Using PBE0@PBE in GPAW, we search for the strain along [111] under uniaxial stress that gives GaN (zinc blende) a minimum direct gap of 3.62 eV, within a tolerance of 0.01 eV. The crystal structures had been relaxed beforehand, using PBEsol. In this set of calculations, runs are possible at 0, +0.5, +1 and +1.5 % and nowhere in between.

Our first calculation is at 0 %, and it gives 3.66 eV. We started at the edge of the range and landed too high. From here the search can only go one way, so we try +1 %. This gives 3.58 eV. From a linear estimate, the target should lie near +0.50 %. The closest setting available is +0.5 %, giving 3.62 eV. This is within the tolerance, and no further runs are needed.